For 10 gallium-doped crystals that contain oxygen, the question is which one reaches a maximum gap near the Fermi level of 3.8 eV within 0.1 eV. One candidate after another is calculated with r2SCAN, using VASP.

For each candidate, the change in volume per atom is known from earlier calculations and is given here.

| candidate | crystal structure | defect | change in volume (%) |
|---|---|---|---|
| MgO | rock salt | Ga-doped, cell of 32 atoms | 2.16 |
| TiSi2GeO8 | Pm | Ga-doped, cell of 48 atoms | 0.62 |
| SiO2 | P3_221 | Ga-doped, cell of 27 atoms | 3.40 |
| HfSn3O8 | Pmmm | Ga-doped, cell of 24 atoms | -1.40 |
| SiGe3O8 | R-3 | Ga-doped, cell of 24 atoms | 1.13 |
| MgZnO2 | P3m1 | Ga-doped, cell of 36 atoms | 0.84 |
| MgZn2CdO4 | Amm2 | Ga-doped, cell of 32 atoms | -1.86 |
| SrTiO3 | cubic perovskite | Ga-doped, cell of 35 atoms | 0.06 |
| GeSn3O8 | Cmmm | Ga-doped, cell of 24 atoms | -1.68 |
| MgZn2O3 | R3 | Ga-doped, cell of 24 atoms | 1.22 |

For gallium-doped crystals that contain oxygen, earlier results indicate that the maximum gap near the Fermi level is mostly larger where the change in volume per atom is larger. This trend guides the choice.

The first candidate is Ga-doped GeSn3O8, with a calculated maximum gap near the Fermi level of 2.0 eV. Too low a result leads to Ga-doped TiSi2GeO8, a candidate with a larger change in volume per atom (0.62 %). The calculation gives 1.9 eV. For Ga-doped TiSi2GeO8, the result departs from the target instead of approaching it, so the change in volume per atom alone does not decide the outcome. The search goes on. Because the last result is too low, Ga-doped SiO2 is chosen next for its larger change in volume per atom, 3.40 %. It yields 5.9 eV. A straight line through the last two results places the target at a change in volume per atom of about 1.94 %. Of the remaining candidates, Ga-doped MgO comes closest (2.16 %), and it gives 3.8 eV. The result matches the target of 3.8 eV within the tolerance, so this is the crystal that was looked for.